I want to find the biaxial strain in the (0001) plane at which Ag (hcp) has a density of 10.63 g/cm³, within 0.03 g/cm³. For this, I run EAM calculations in LAMMPS. The protocol allows runs at -3.6, -2.4, -1.2 and 0 % and at no other settings.

My first calculation is at 0 %, with a result of 10.48 g/cm³. So far the value is too low. It is known that stretching a crystal usually lowers its density. I therefore choose -2.4 % as the next setting and obtain 10.80 g/cm³. Drawing a straight line through the last two runs puts the target at roughly -1.1 %. I take -1.2 %, the nearest available, and get 10.63 g/cm³. This is within the tolerance, so I stop here.